Among 14 crystals that contain mercury, one with a density of 6.6 g/cm³, within 0.1 g/cm³, was sought. Candidates were calculated one after another with PET-MAD-S 1.6+D3(BJ), using UPET.

For all candidates, the mean atomic mass was known beforehand:

```
candidate      structure  mean atomic mass (u)
MgCdHgS3            P3m1                 72.25
Cs2HgO2           I4/mmm                 99.68
Cd4HgTe5            Imm2                128.82
CdCu4HgSn2Te8       Amm2                114.09
Hg3PbTe4           P-43m                164.92
Cd3Hg3Te5Se           Cm                138.00
HgZnTe2              R3m                130.29
Zn2Hg2SeS3           R3m                 88.39
Zn2CdHgS4            R3m                 71.50
Hg2IO               C2/c                136.02
Ga2HgS4              I-4                 66.90
HgPSe3              C2/m                 93.70
MgHg2Te3           I-4m2                134.71
CdHgSeS             P3m1                106.01
```

In earlier results for crystals that contain mercury, those with a higher mean atomic mass tended to have a higher density. Candidates were chosen with this in mind.

1. First, Cs2HgO2 was taken, giving a density of 5.9 g/cm³.
2. Since the value fell short of the target, the next candidate was CdCu4HgSn2Te8, with a higher mean atomic mass of 114.09 u. Its result was 6.4 g/cm³.
3. The straight line through the last two points reached the target at a mean atomic mass near 119.85 u. The next candidate was therefore Cd4HgTe5, whose mean atomic mass is 128.82 u. It gave 6.2 g/cm³.
4. Against expectation, Cd4HgTe5 moved the result away from the target, showing that the mean atomic mass did not settle the matter. A candidate with a higher mean atomic mass was needed because the result was too low. Cd3Hg3Te5Se, with 138.00 u, gave 6.8 g/cm³.
5. A linear estimate from the last two results placed the target near a mean atomic mass of 134.94 u. The closest candidate left was MgHg2Te3, with 134.71 u, which gave 6.5 g/cm³.

As this crystal met the target of 6.6 g/cm³, it was taken as the result of the search.